How the biaxial strain in the (001) plane is chosen to give La3InN (Pm-3m) a wanted mean nearest-neighbour distance

In this example, the biaxial strain in the (001) plane is sought at which the mean nearest-neighbour distance of La3InN (Pm-3m) reaches 2.7328 Å, within 0.0030 Å. The question is answered by calculations with MACE-MPA-0 in MACE 0.3.16. The choice of settings is limited, since a run can be set up only at -3, -2, -1 and 0 %.

The search is started at -1 %, where 2.7515 Å is obtained.

So far the result is too high. It is known that stretching a crystal usually moves its atoms apart. Accordingly, -2 % is tried next, and 2.7331 Å is obtained. The difference from the target, 2.7328 Å, is now within the tolerance, so the search can be ended.